This protocol describes a search for the share of Si replaced by Ge at which the lattice parameter a of Si (diamond) equals 5.67 Å within 0.01 Å. All runs use PBEsol in VASP 6.6.1. In this protocol, the allowed settings are fixed to 0, 25, 50, 87.5 and 100 %. Intermediate settings cannot be run.

We begin with 25 %, which yields 5.49 Å.

That is too low. With one run we cannot tell which way to go, so a second run is made at 50 %. It gives 5.54 Å.

The last step went the right way but not far enough. We go further, to 100 %, and obtain 5.67 Å.

That is close enough to the target, and no further run is needed.